For SnF4 (C2/c) we set out to find the pressure at which its lattice parameter a reaches 9.46 Å, within 0.03 Å, by calculation with HSE06+D3 in VASP 6.6.1. Our runs are restricted to 0, 1, 2, 3 and 4 GPa, which means any answer must come from among these points.

Our starting point was 3 GPa, where the calculation gave 9.57 Å.

The value obtained so far was too high, and since pressure usually shortens the lattice parameters, the search moved to 4 GPa, which gave 9.47 Å. The result matches the target of 9.46 Å within the tolerance, and with two runs made the search was finished.